Using PBE in GPAW 26.7.0, the effective electron mass is calculated for candidates from a set of 10 crystals that contain cobalt, one after another, until one reaches 0.37 mₑ within 0.09 mₑ.

Values of the band gap for the candidates are known from earlier calculations and are collected below.

```
candidate              band gap (eV)
GaCo4AuS8 (F-43m)               0.52
La3ScCo4Te4 (P-43m)             0.41
LaSc3Co4Te4 (P-43m)             0.81
ZrCoP (half-Heusler)            1.30
Nb2MnCoSb2 (R3m)                0.30
VCoSi (half-Heusler)            0.58
LiCoO2 (R-3m)                   1.02
Co2PbAs2H2O10 (C2/m)            0.40
CoNiC2O6 (R-3)                  0.53
ZrCoBi (half-Heusler)           1.00
```

Earlier results for crystals that contain cobalt indicate that the band gap and the effective electron mass mostly rise together. Candidates with a larger band gap are therefore expected to have a larger effective electron mass.

1. The first calculation is made for ZrCoBi and yields 1.67 mₑ.
2. The value exceeds the target. The next choice is CoNiC2O6, which has a smaller band gap of 0.53 eV, and the calculation gives 3.02 mₑ.
3. The value for CoNiC2O6 runs against the expected trend and lies further from the target. Other factors besides the band gap play a part, and the search continues. Since the result is above the target, a crystal with a smaller band gap is chosen next. This is Nb2MnCoSb2, whose band gap is 0.30 eV, and its result is 0.30 mₑ.

That result is within the tolerance, so this is the crystal that was sought.